**A crystal with a given minimum direct gap among crystals that contain oxygen**

Which of 12 crystals that contain oxygen has a minimum direct gap of 1.23 eV, within 0.20 eV? The minimum direct gap is calculated one candidate at a time with revPBE+D3(BJ) in SIESTA. The crystal structures were relaxed beforehand with PBE. The candidates and their known mean atomic mass are listed here.

| candidate | mean atomic mass (u) |
|---|---|
| MgZnO2 (Pmc2_1) | 30.4 |
| CsPH2O4 (P2_1/m) | 28.7 |
| Si3SnO8 (P3m1) | 27.6 |
| Zn2GeSnO6 (R3) | 41.8 |
| MgSnO3 (R-3) | 38.2 |
| Ge3SnO8 (P3m1) | 38.7 |
| SiO2 (C2/c) | 20.0 |
| Lu4S3O3 (Cm) | 84.4 |
| Lu4Se3O3 (Cm) | 98.5 |
| SnC3O8 (P3m1) | 23.6 |
| Rb3K3Au2O2 (P-4m2) | 80.0 |
| InHO2 (Pmn2_1) | 37.0 |

Earlier results for crystals that contain oxygen show that those with a higher mean atomic mass mostly have a smaller minimum direct gap. This guides the choice.

First candidate: MgZnO2. Result: 2.22 eV. This is too high. A crystal with a higher mean atomic mass is next: Zn2GeSnO6, with 41.8 u. It gives 1.32 eV. This meets the target of 1.23 eV. The search ends here.